Among 11 films that contain caesium, one with an ionisation energy of 5.76 eV within 0.20 eV is sought. Candidates are calculated one after the other with PBEsol using GPAW.

For each candidate, the band gap has been determined in previous calculations, as summarised in the table below.

```json
[
  {"candidate": "CsSbO2(001)", "crystal structure": "C2/c", "film": "7.1 Å", "band gap (eV)": 2.5},
  {"candidate": "CsHgSe(001)", "crystal structure": "–", "film": "7 Å, Cs at the surface", "band gap (eV)": 1.0},
  {"candidate": "Cs2BrCl(11-20)", "crystal structure": "R-3m", "film": "10.0 Å", "band gap (eV)": 4.0},
  {"candidate": "Cs2KI3(001)", "crystal structure": "–", "film": "10 Å, Cs at the surface", "band gap (eV)": 3.8},
  {"candidate": "Cs2SnBr6(111)", "crystal structure": "Fm-3m", "film": "12.5 Å", "band gap (eV)": 1.5},
  {"candidate": "CsRbTiF6(11-20)", "crystal structure": "P3m1", "film": "12.1 Å", "band gap (eV)": 4.6},
  {"candidate": "CsMgCl3(10-10)", "crystal structure": "P6_3/mmc", "film": "18.7 Å", "band gap (eV)": 5.2},
  {"candidate": "Cs5Cl3F2(110)", "crystal structure": "–", "film": "14 Å, F at the surface", "band gap (eV)": 3.7},
  {"candidate": "CsCuO(100)", "crystal structure": "Cmcm", "film": "5.9 Å", "band gap (eV)": 0.8},
  {"candidate": "CsGaSe3(010)", "crystal structure": "P2_1/c", "film": "12.8 Å", "band gap (eV)": 1.8},
  {"candidate": "Cs2O(11-20)", "crystal structure": "R-3m", "film": "4.1 Å", "band gap (eV)": 0.9}
]
```

Among films that contain caesium, a larger band gap has generally been found to accompany a higher ionisation energy in earlier results. The selection of candidates is guided accordingly.

The search begins with CsRbTiF6(11-20), for which the calculation gives 7.77 eV. To lower the result, a candidate with a smaller band gap is selected, namely CsSbO2(001) (2.5 eV). It yields 4.38 eV. Drawing a straight line through the two most recent results, the target corresponds to a band gap of roughly 3.4 eV. Among the candidates left, Cs5Cl3F2(110), with 3.7 eV, lies closest, and its calculation gives 4.38 eV. The result is below the target, which points to a crystal with a larger band gap. For Cs2BrCl(11-20), with a band gap of 4.0 eV, the value obtained is 5.36 eV. The search ends here without success. On the basis of the results so far and the rule that directed the search, the wanted crystal would have a band gap between 4.0 eV and 4.6 eV. Among the candidates not yet tried, none lies in this interval. The closest value reached was Cs2BrCl(11-20)'s, 5.36 eV.